**A search over crystals that contain aluminium for a given band gap**

Which of these 10 crystals that contain aluminium has a band gap of 3.666 eV, within 0.080 eV? To find out, I calculate the band gap for one candidate at a time with PBEsol in GPAW.

Earlier calculations give the mean nearest-neighbour distance for every candidate, as follows:

| candidate | structure | mean nearest-neighbour distance (Å) |
|---|---|---|
| Sc5Al2N7 | C2/m | 2.1439 |
| Al2GaInSbAs3 | P2_1 | 2.5069 |
| VAl2 | I4/mmm | 2.6257 |
| ScAl | CsCl type | 2.8967 |
| SrTiAl2O6 | R32 | 1.9096 |
| YSc2AlN4 | Cm | 2.1479 |
| AlCuBrN | R3m | 2.0503 |
| TaAlO4 | P2/c | 1.9059 |
| Al4NiCu3 | R3 | 2.4500 |
| SrAlGa | P-6m2 | 2.8443 |

What helps here is that, for crystals that contain aluminium, earlier results show a larger mean nearest-neighbour distance mostly going with a smaller band gap. I picked candidates on that basis.

First came VAl2. Its band gap came out at 0.000 eV.

Too low, so the search moved to a smaller mean nearest-neighbour distance. The next candidate, SrTiAl2O6 with 1.9096 Å, gave 1.930 eV.

The value is too low, so the next choice was TaAlO4, whose mean nearest-neighbour distance is smaller at 1.9059 Å. It came out at 3.631 eV.

Since that is close enough to 3.666 eV, this crystal is the one the search was meant to find, and the search ends after three runs.